The goal is to find, among 12 films with (11-20) faces that contain phosphorus, one with a work function of 4.376 eV ± 0.040 eV. Each candidate is calculated with PBE in Quantum ESPRESSO.

The table lists the mean nearest-neighbour distance of each candidate, taken from earlier calculations.

| candidate | crystal structure | film | mean nearest-neighbour distance (Å) |
|---|---|---|---|
| B2PN(11-20) | R3m | 10.2 Å | 1.644 |
| SnP(11-20) | P-3m1 | 6.2 Å | 2.421 |
| MoP(11-20) | WC type | 4.9 Å | 2.409 |
| VCoP2(11-20) | P6_3/mmc | 4.9 Å | 2.226 |
| AlGa2B2P5(11-20) | R3m | 5.4 Å | 2.140 |
| CaGa2P2(11-20) | P6_3/mmc | 5.8 Å | 2.436 |
| InBP2(11-20) | P3m1 | 5.5 Å | 2.097 |
| Mo5P2C3(11-20) | – | 7 Å, P at the surface | 2.219 |
| NbP(11-20) | WC type | 10.0 Å | 2.503 |
| Ti2PN(11-20) | R-3m | 4.8 Å | 2.192 |
| Ti2PBr(11-20) | P-6m2 | 10.0 Å | 2.468 |
| VP(11-20) | NiAs type | 11.0 Å | 2.344 |

Earlier results for films with (11-20) faces that contain phosphorus show that those with a larger mean nearest-neighbour distance mostly have a smaller work function. This guides the choice of the next candidate.

Starting with Mo5P2C3(11-20), we obtain a work function of 4.490 eV.

Too high. The next candidate, VP(11-20), has a larger mean nearest-neighbour distance of 2.344 Å and gives 4.489 eV.

Since the value is too high, we choose SnP(11-20), whose mean nearest-neighbour distance is larger at 2.421 Å. The result is 4.360 eV.

It is the crystal that was looked for, found after three runs.